Locating a crystal with a given band gap among crystals of four elements

The task is to find, among 13 crystals of four elements, one with a band gap of 5.11 eV within 0.20 eV. Candidates are calculated one after another using HSE06 in VASP.

Earlier calculations give the formation energy of each candidate, as listed in the table below.

| candidate | formation energy (eV/atom) |
|---|---|
| YSc2InN4 (P4mm) | −1.428 |
| GaBAsP (Pmm2) | −0.162 |
| Ba2LaTaO6 (C2/m) | −3.244 |
| Al4SeCN2 (I-42m) | −0.831 |
| Sc3Al3WO12 (R3) | −3.108 |
| Al3Ga5P4N4 (P1) | −0.545 |
| MgSnAsP (I2_12_12_1) | −0.389 |
| Ga2Au2TeS3 (C2) | −0.408 |
| Cd2Si2Sb3As (C2) | −0.036 |
| Zn2AlPN4 (I-4) | −0.811 |
| AlGaIn2Te4 (I-42m) | −0.424 |
| KLiHgTe2 (I-4m2) | −0.858 |
| ZnSnAsP (P-4) | −0.256 |

Earlier results for crystals of four elements show that those with a higher formation energy mostly have a smaller band gap, and we use this to guide the choice.

1. First, ZnSnAsP is calculated, giving a band gap of 1.17 eV.
2. Since the value is too low, we try Sc3Al3WO12, whose formation energy is lower at −3.108 eV/atom. The result is 5.02 eV.

As this falls within the tolerance, the search ends with this crystal, after two runs in total.